At which biaxial strain in the (11-20) plane does the mean nearest-neighbour distance of NbN (NiAs type) come to 2.2005 Å, within 0.0008 Å? This is determined with HSE06 in the unnamed code. Calculations are available only at -0.5, 0, +0.5 and +1 %.

We start at 0 %, which gives 2.1962 Å. +0.5 % is chosen next because the value is too low and stretching a crystal usually moves its atoms apart. It gives 2.2000 Å. This meets the target within tolerance, which ends the search.